**Screening crystals of four elements for a target effective hole mass**

Calculations with PBE in GPAW were run on one candidate at a time to find which of 10 crystals of four elements had an effective hole mass of 0.484 mₑ, within 0.050 mₑ. The crystal structures had been relaxed with r2SCAN before these calculations. For each candidate, band gap was available from earlier calculations and is shown here.

```
candidate,structure,band gap (eV)
SnPbI2F2,P4mm,1.794
Ba3SrTi2O8,Amm2,1.908
AlGa3P2N2,Cm,0.411
ZrSi2GeO8,C2/m,3.031
K2LiVS4,Fddd,1.553
GaCdS2Cl,P2/m,0.729
Tl3AsSeS2,Cm,0.996
Al2InAsP2,Cm,1.544
BeAl2P2S,P-6m2,0.492
Lu2VAsS8,I-4m2,0.759
```

For crystals of four elements, earlier results indicated that effective hole mass mostly rose with band gap, with a larger band gap giving a larger effective hole mass. Candidates were chosen accordingly. Starting with Tl3AsSeS2, the result was 0.698 mₑ. Being too high, the value called for a crystal with a smaller band gap. GaCdS2Cl, at 0.729 eV, was chosen and gave 0.745 mₑ. GaCdS2Cl went against the expected trend, moving the result away from the target. Since band gap did not account for this alone, the search continued. Since the last result exceeded the target, AlGa3P2N2 was tried next, as its band gap of 0.411 eV was smaller. It gave 0.461 mₑ. This crystal met the tolerance, and the search ended with it. In total, three runs were made.